I wanted to find the biaxial strain in the (001) plane at which SiGeSn2 (P-4m2) has a strain normal to the plane of 0.8 %, give or take 0.1 %, and used PBE+D3(BJ) in CP2K 2026.2 to get there. For this I'm restricted to runs at -1, -0.5, +0.5 and +1 %.

My first run was at +1 %, which gives -0.9 %. At this point the value is too low. Since a crystal that is stretched in a plane usually gets thinner across it, I moved to -0.5 %, which gave 0.4 %. Fitting a straight line to the last two points puts the target near -0.96 %, so I ran the closest available setting, -1 %, and got 0.8 %. Since this is within the tolerance, I ended the search here.